A maximum gap near the Fermi level of 1.92 eV, with a tolerance of 0.10 eV, is to be found among 12 germanium-doped crystals. Each candidate is calculated separately with GFN1-xTB in tblite 0.8.0.

From earlier calculations, distance to the site's neighbours is available for every candidate and is given in the table below.

```
candidate,crystal structure,defect,mean distance to neighbours (Å)
GaB5As6,Cm,"Ge-doped, cell of 36 atoms",2.0726
Si5SnC6,Cm,"Ge-doped, cell of 24 atoms",2.0003
SiC7,P-43m,"Ge-doped, cell of 32 atoms",1.9863
Si3SnC4,P3m1,"Ge-doped, cell of 32 atoms",1.9955
BAs,zinc blende,"Ge-doped, cell of 32 atoms",2.0680
B3AsP2,Pmm2,"Ge-doped, cell of 24 atoms",2.3476
Si5SnN8,Pm,"Ge-doped, cell of 28 atoms",1.9320
C,diamond,"Ge-doped, cell of 54 atoms",1.7870
Si5PbC6,Cm,"Ge-doped, cell of 24 atoms",2.0555
SiN2,Pa-3,"Ge-doped, cell of 24 atoms",2.0511
Si,R-3m,"Ge-doped, +1% biaxial strain in the (111) plane, cell of 32 atoms",2.4702
B5As2P3,Imm2,"Ge-doped, cell of 30 atoms",2.0596
```

For germanium-doped crystals, earlier results show that a larger distance to the site's neighbours mostly goes with a smaller maximum gap near the Fermi level. This was used to guide the choice.

The first candidate is Ge-doped SiN2, for which a maximum gap near the Fermi level of 3.55 eV is obtained. As the result is above the target, Ge-doped B3AsP2 was chosen next for its larger distance to the site's neighbours (2.3476 Å). This gives 0.34 eV. Too low a value is obtained, so the search moves to a smaller distance to the site's neighbours. Ge-doped GaB5As6, at 2.0726 Å, gives 0.59 eV. The value is too low. A candidate with a smaller distance to the site's neighbours, Ge-doped Si5PbC6 at 2.0555 Å, was calculated next and yields 1.70 eV. The search is concluded without a match. Based on the results so far and the selection rule used, the sought crystal should have a distance to the site's neighbours between 2.0511 Å and 2.0555 Å, but none of the untried candidates falls in that range. The closest result, 1.70 eV, was obtained for Ge-doped Si5PbC6.